## Strain along [11-20] under uniaxial stress needed for the target transverse strain of SiSn (P-3m1)

This report tracks a search for the strain along [11-20] under uniaxial stress that brings the transverse strain of SiSn (P-3m1) to 0.3 % within 0.1 %, using CHGNet 0.3.0 in the chgnet package. The available settings are limited to -2, -1, +1 and +2 %.

Starting at +1 % gives −0.4 %.

It is known that a crystal that is stretched in one direction usually shrinks across it. With the value too low, the next setting is −1 %, and it gives 0.4 %.

The target, 0.3 %, is met within tolerance. Search complete.

Exactly 0.3 % would follow at about −0.75 %, interpolating between the runs.